The question for CdGeP2 (I-42d) is at which biaxial strain in the (110) plane its maximum zone-centre phonon frequency without LO shift reaches 385.87 cm⁻¹, within 1.00 cm⁻¹. We answer it with PBEsol calculations in the unnamed plane-wave code. It is worth keeping in mind that the runs are limited to a fixed set of settings, namely -3, -2, -1 and 0 %.

A first calculation at 0 % yields 377.85 cm⁻¹. Since the first run, made at the end of the range, gave a value that was too low, every setting that could raise it lies on the same side. We take −2 % next and find 392.46 cm⁻¹. Drawing a straight line through the last two results, we expect the target near −1.1 %. We run the closest available setting, −1 %, and obtain 385.35 cm⁻¹. This is within the tolerance of the target, so the search ends here.

The runs described above are listed in the next table in the order in which they were made.

```
strain (%)  max. phonon at Γ, no LO shift (cm⁻¹)
0                                         377.85
−2                                        392.46
−1                                        385.35
```